We determine the thickness of a hydrogen-capped film with (0001) faces at which the minimum direct gap of C (P6_3/mmc) reaches 7.21 eV to within 0.03 eV, using SCC-DFTB+LJ calculations performed with DFTB+ 25.1. The available runs are restricted to settings of 6.2, 8.3, 10.4 and 12.5 Å.

A first calculation is made at 6.2 Å, giving 7.68 eV. A result that is too high at the outermost setting leaves only one direction open. The subsequent run therefore used 8.3 Å, for which the value was 7.42 eV. The last step went in the right direction but not far enough, so the next run is made further on, at 10.4 Å. It gives 7.21 eV. The value thus meets the target of 7.21 eV within the stated tolerance, and the search ends here after three runs.

All runs described above are collected in the table below, in chronological order.

```
thickness (Å)  minimum direct gap (eV)
6.2                               7.68
8.3                               7.42
10.4                              7.21
```